The question here is which of 10 sheets that contain germanium has a minimum direct gap of 0.84 eV, within 0.10 eV, where the minimum direct gap is calculated with PBEsol in the unnamed plane-wave code one candidate at a time. Below is the mean nearest-neighbour distance of every candidate as obtained in earlier calculations.

| candidate | mean nearest-neighbour distance (Å) |
|---|---|
| Sc4GeSnTe4Se4 | 2.71 |
| MgGeSn2O4 | 2.03 |
| GeTe | 2.70 |
| CdGeSn2O4 | 2.09 |
| GeSnSb4Te4Se4 | 2.84 |
| GeSb2Te4 | 2.95 |
| GeSnO2 | 2.04 |
| GeO | 1.94 |
| Ge4NClF4 | 1.97 |
| Ge3BiSb5Te12 | 2.96 |

Among sheets that contain germanium, a larger mean nearest-neighbour distance has mostly gone together with a smaller minimum direct gap in earlier results. We use this to choose the next candidate.

For GeSnO2, the first candidate, the calculation yields 2.59 eV. The target lies below this value. The next crystal should have a larger mean nearest-neighbour distance, and GeTe, at 2.70 Å, is chosen. Its result is 0.78 eV. That matches the target of 0.84 eV closely enough, and this crystal is the one the search was after.